At which pressure does the Grüneisen parameter of BeTe (zinc blende) come to 0.757, within 0.005? I answered this with calculations using PET-OMAD-S in UPET 0.3.1. Only 0, 2, 4 and 6 GPa can be used as settings.

At 0 GPa, the first calculation yields 0.795. First run: an extreme setting, and the value is too high. There is nothing further out in that direction, so the search moves the other way. 4 GPa gives 0.720. Drawing a straight line through the two most recent results puts the target at roughly 2.0 GPa. The nearest setting I can use is 2 GPa. It gives 0.759. This falls within the tolerance, which ends the search after three runs.